**Choosing the strain along [1-100] under uniaxial stress that gives Sb (R-3m) a target transverse strain**

The aim is to find the strain along [1-100] under uniaxial stress at which the transverse strain of Sb (R-3m) reaches −0.308 % within 0.040 %. Each run uses PBEsol in the unnamed code. Only the settings -1, -0.5, +0.5 and +1 % are available for calculation.

A first calculation at +1 % gives −0.381 %. The last result was too low. The relevant physical fact is that a crystal that is stretched in one direction usually shrinks across it. Accordingly, +0.5 % was chosen next. This run gave −0.188 %. The results for +0.5 % and +1 % lie on either side of the target of −0.308 %. These two settings are neighbours in the available set. Both results miss the tolerance. The nearer one belongs to +1 % and equals −0.381 %. The target would be reached at about +0.81 % on a straight line between them.